# Finding the biaxial strain in the (100) plane that gives ZnCdSi2As4 (I-4) a target band gap

At which biaxial strain in the (100) plane does the band gap of ZnCdSi2As4 (I-4) reach 0.803 eV, within 0.010 eV? I answer this with PBEsol calculations in the unnamed plane-wave code. The available settings are -1, 0, +1 and +2 %, and I have no runs between them.

The first run, at -1 %, gives 0.876 eV. At the extreme setting used first, the computed value is too high. The remaining settings lie on a single side, and +1 % is taken next. It gives 0.781 eV. The target lies between the results at -1 % and +1 %, so I try 0 %, which lies between them. It gives 0.833 eV. The closest result I obtained is 0.781 eV, for +1 %. It is not within the tolerance of the target. The neighbouring settings 0 % and +1 % bracket 0.803 eV, and a straight line between their results crosses it at about +0.6 %.